This search asks which of 12 films that contain nitrogen has an electron affinity of 1.87 eV to within 0.10 eV. Candidates are calculated one by one with PBEsol, using VASP.

From earlier calculations, the candidates have the following band gaps.

| candidate | crystal structure | film | band gap (eV) |
|---|---|---|---|
| Al2PN(11-20) | P3m1 | 6.9 Å | 1.48 |
| ScAlN2(010) | Pmmn | 8.7 Å | 1.02 |
| CsCSN(100) | Pnma | 11.9 Å | 4.27 |
| Al3InN4(010) | Cm | 6.4 Å | 1.79 |
| AlGa2P2N(100) | Imm2 | 7.2 Å | 0.43 |
| Sc2AlIn2N5(010) | Imm2 | 6.8 Å | 0.96 |
| HfNF(110) | half-Heusler | 9.1 Å | 3.11 |
| MgSnN2(11-20) | P3m1 | 5.1 Å | 0.33 |
| Zr2N2O(001) | Pnma | 4.2 Å | 0.99 |
| AlGaIn2N4(11-20) | R3m | 8.3 Å | 0.62 |
| Sc2AlIn3N6(010) | – | 10 Å, N at the surface | 0.42 |
| Y2Sc2InN5(110) | I4mm | 4.7 Å | 0.63 |

Among films that contain nitrogen, a larger band gap has in earlier results mostly gone with a smaller electron affinity, and we use this to pick the next candidate.

1. Our first choice is Zr2N2O(001), with a result of 3.34 eV.
2. We need a lower value, so we choose HfNF(110) with its larger band gap of 3.11 eV. It gives 1.93 eV.

So this is the crystal that matches the target of 1.87 eV, and the search ends.